**The change in volume per atom of NaCl (rock salt) versus the pressure, and where it meets the target**

Using PET-OMat-S in UPET 0.3.1, I searched for the pressure at which NaCl (rock salt) has a change in volume per atom of −7.2 %, within 0.4 %. Settings other than 1, 2, 3 and 4 GPa could not be run, so only those values are covered.

Starting at 3 GPa, the result is −9.7 %. Since the value is too low and a single point gives no direction, I tried 1 GPa next, which gives −3.6 %. From a linear estimate through the last two runs, the target should be near 2.2 GPa. The closest available setting, 2 GPa, gives −7.0 %. That matches −7.2 % within tolerance, so the search is done.